The transverse strain of TaNbO4 (P2_1/c) should come to 1.1 %, within 0.1 %. Calculations in VASP 6.6.1 with r2SCAN show at which strain along [100] under uniaxial stress this happens. Runs are possible only at -3, -1.5, +1.5 and +3 %.

At +3 %, the first result is -1.2 %. The value so far is too low. Since a crystal that is stretched in one direction usually shrinks across it, the next run uses +1.5 %. It gives -0.6 %. A straight line through the last two runs reaches the target near -2.8 %. The nearest available setting is -3 %, which gives 1.1 %. With this result inside the tolerance, the search ends. It takes three runs in all.